The question is which of 12 crystals of space group Imm2 has a minimum direct gap of 3.828 eV, within 0.100 eV. The minimum direct gap is calculated with PBEsol in Quantum ESPRESSO 7.5, one candidate at a time.

Previous calculations have already provided the volume per atom of all candidates, as shown here:

```
candidate    volume per atom (Å³)
Al2SeS2                     22.24
Sc2Al2GaN5                  12.06
Sc2Al2GaP5                  22.12
BaSi6N8                     12.00
MgSiO3                       8.61
Mg3Te2Se                    30.77
NaLaZr2O6                   13.36
Al2BSbAs2                   21.23
LiNO2                       10.13
Sc2Al2GaAs5                 24.64
AlIn2AsP2                   24.41
LaScAl2O6                   10.23
```

Earlier results for crystals of space group Imm2 show that those with a larger volume per atom mostly have a smaller minimum direct gap. That is a useful guide when choosing the next candidate. I started with Mg3Te2Se, which gives 2.105 eV. That is too low, so the next candidate should have a smaller volume per atom: Al2BSbAs2, with 21.23 Å³. It gives 1.333 eV. Contrary to the rule of thumb, Al2BSbAs2 ends up further from the target, so other things besides the volume per atom matter. We are below the target, so I chose MgSiO3, which has a smaller volume per atom (8.61 Å³). The calculation gives 4.642 eV. The linear estimate through the last two runs is a volume per atom near 11.71 Å³. The best match left is BaSi6N8, with 12.00 Å³, giving 3.584 eV. The result is below the target, so I moved to a crystal with a smaller volume per atom, namely LaScAl2O6 (10.23 Å³). That gives 3.736 eV. So this crystal is the one, found after five runs.